**WO3 (P6/mmm): setting the band gap by means of biaxial strain in the (11-20) plane**

The biaxial strain in the (11-20) plane is varied until the band gap of WO3 (P6/mmm) equals 1.972 eV to within 0.010 eV. Each run is a calculation with DD-RSH-CAM in VASP 6.6.1. Prior to these calculations, all structures were relaxed with HSE06. Calculations are available only at the following settings: -2.4, -1.2, 0, +1.2 and +2.4 %.

At 0 %, the starting point, the calculation returns 2.157 eV. The value exceeds the target, but one run alone does not indicate the direction of change. A second calculation at −1.2 % gives 2.196 eV. The last step went in the wrong direction, so the next run is made on the other side, at +2.4 %. It gives 1.966 eV. This result is within the tolerance, and the search ends after three runs. By interpolation between the runs, exactly 1.972 eV corresponds to a setting of approximately +2.32 %.